This page tracks a search through 10 crystals that contain tellurium for an effective electron mass of 0.295 mₑ within 0.009 mₑ, with each candidate calculated separately in SIESTA at the WC level. We start from the minimum direct gap of each candidate, which earlier calculations provide, as shown in the following table.

| candidate | structure | minimum direct gap (eV) |
|---|---|---|
| CdSnTeSe | R3m | 0.895 |
| Mg2HgTe2Se | P3m1 | 0.811 |
| MgHgTe2 | P3m1 | 0.478 |
| Mg7Te5SeS | Cm | 2.148 |
| Na2Te | antifluorite | 2.097 |
| Zn5TeSeS3 | Imm2 | 1.311 |
| K2Te | antifluorite | 2.375 |
| MgZnTeSe | Pmm2 | 1.307 |
| Ga2HgTe4 | I-4 | 0.744 |
| Zn2TeSe | R3m | 0.540 |

Among crystals that contain tellurium, a larger minimum direct gap has mostly gone together with a larger effective electron mass in earlier results. We use this to choose the next candidate.

The first candidate is Mg7Te5SeS, and its effective electron mass comes out as 0.192 mₑ. Below target. A candidate with a larger minimum direct gap is taken: K2Te, minimum direct gap = 2.375 eV, giving 0.290 mₑ. With this result the search is complete, as this crystal is the one we set out to find.